Search over the biaxial strain in the (001) plane for WSnO5 (Pm), target density 6.32 g/cm³, tolerance 0.01 g/cm³. Method PET-OMat-S, program UPET 0.3.1. The calculations can be done at -1, -0.5, 0, +0.5 and +1 % and at no other settings.

Initial setting -1 %. Result: 6.49 g/cm³. Current value: too high. Since stretching a crystal usually lowers its density, the next setting is -0.5 %. Result: 6.43 g/cm³. A linear estimate gives about +0.42 %. Run at +0.5 %, nearest possible: 6.32 g/cm³. The target was 6.32 g/cm³, and this result is within tolerance. Done.